# Locating a crystal with a specified transverse speed of sound among crystals that contain nitrogen

Calculations with rev-vdW-DF2 in CP2K were made, one candidate at a time, to find which of 13 crystals that contain nitrogen reached a transverse speed of sound of 6.63 km/s, within 0.10 km/s. Values of the volume per atom for all candidates came from earlier calculations and are shown below.

| candidate | structure | volume per atom (Å³) |
|---|---|---|
| SrZrN2 | R-3m | 14.73 |
| SrHfN2 | R-3m | 14.28 |
| Si3N4 | I-43d | 9.74 |
| GaN | zinc blende | 11.80 |
| NbN | I4_1md | 11.00 |
| GaInN2 | P-4m2 | 13.86 |
| NbN | WC type | 10.97 |
| TiNbCN | P4/mmm | 10.46 |
| InN | rock salt | 13.13 |
| ScN | rock salt | 11.36 |
| TaNbN | P4/nmm | 13.01 |
| AlN | rock salt | 8.40 |
| HfTiN2 | P4/mmm | 10.63 |

In selecting candidates, I relied on the trend found earlier for crystals that contain nitrogen: those with a larger volume per atom mostly showed a lower transverse speed of sound.

The first candidate was SrZrN2, whose transverse speed of sound came out as 4.39 km/s. This was too low, so a crystal with a smaller volume per atom was tried next: GaN, with a volume per atom of 11.80 Å³. It gave 4.14 km/s. For GaN the result went the wrong way, which showed that the volume per atom alone did not determine the outcome. The search was nevertheless continued. As the result lay below the target, AlN was taken next for its smaller volume per atom of 8.40 Å³, and it gave 7.41 km/s. Based on a linear estimate from the last two results, the target corresponded to a volume per atom of about 9.21 Å³. Next came Si3N4, the nearest remaining candidate (9.74 Å³), which gave 6.61 km/s. This was the crystal that had been sought, and the search ended there.